Among 11 crystals that contain calcium, a crystal with a minimum direct gap of 2.44 eV, within 0.30 eV, is sought. Candidates are calculated one after the other with GLLB-SC in GPAW 26.7.0. The crystal structures had been relaxed with PBEsol before these calculations were made. The table below lists the known mean atomic mass of each candidate.

<table>
<tr><th>candidate</th><th>structure</th><th>mean atomic mass (u)</th></tr>
<tr><td>CsCaH3</td><td>cubic perovskite</td><td>35.20</td></tr>
<tr><td>CaV2O6</td><td>C2/m</td><td>26.44</td></tr>
<tr><td>CaF2</td><td>Pnma</td><td>26.02</td></tr>
<tr><td>CaMg2As2</td><td>P-3m1</td><td>47.71</td></tr>
<tr><td>CaMgO2</td><td>R-3m</td><td>24.10</td></tr>
<tr><td>SrCaSi</td><td>Pnma</td><td>51.93</td></tr>
<tr><td>CaZnTeSe</td><td>R3m</td><td>78.01</td></tr>
<tr><td>CaCd2Sb2</td><td>P-3m1</td><td>101.68</td></tr>
<tr><td>CaTi2PbO6</td><td>P4mm</td><td>43.90</td></tr>
<tr><td>CaZr2PbO6</td><td>P4/mmm</td><td>52.57</td></tr>
<tr><td>CaTiO3</td><td>Pnma</td><td>27.19</td></tr>
</table>

Among crystals that contain calcium, a higher mean atomic mass has mostly been found together with a smaller minimum direct gap in earlier results. The choice of the next candidate is guided by this. A first calculation was made for CsCaH3, giving 6.45 eV. The last result lies above the target, which points to a crystal with a higher mean atomic mass. CaZr2PbO6, at 52.57 u, produces 5.83 eV. That is too high, so the next candidate should have a higher mean atomic mass: CaZnTeSe, with a mean atomic mass of 78.01 u. It gives 2.59 eV. The target of 2.44 eV is met by this crystal, so the search is ended here.